This search looks through 13 crystals that contain carbon for a density of 2.16 g/cm³, within 0.10 g/cm³. I ran PBE calculations in the unnamed plane-wave code for one candidate after another. Below, each candidate is shown with its mean atomic mass, known in advance.

```
candidate    structure  mean atomic mass (u)
SiC                 P1                  20.0
Al2C            P6/mmm                  22.0
B3C2             P-6m2                  11.3
TiC        zinc blende                  29.9
Si2C              Fmmm                  22.7
TaWC2             R-3m                  97.2
InC2              Pa-3                  46.3
H3C2              R-3m                   5.4
SnC2            I4/mmm                  47.6
BC         zinc blende                  11.4
Li3GaC        P6_3/mmc                  20.5
B3C2              Cmmm                  11.3
CO2               Imma                  14.7
```

Among crystals that contain carbon, earlier results indicate that a higher mean atomic mass usually comes with a higher density. This tells me which candidate to try.

My first calculation was for TiC. It gave 3.76 g/cm³.

The result is above the target. Next came Li3GaC, with a lower mean atomic mass of 20.5 u, which gave 2.39 g/cm³.

A straight line through the last two results puts the target at a mean atomic mass of about 18.9 u. Of the remaining candidates, SiC comes nearest (20.0 u), and it gave 3.03 g/cm³.

The result for SiC moved away from the target, against the rule of thumb, so mean atomic mass alone does not settle the matter. I continued the search. To bring the value down, I picked CO2, with a lower mean atomic mass (14.7 u), and got 2.16 g/cm³.

That matches the target of 2.16 g/cm³ within the tolerance, so this is the crystal I was after.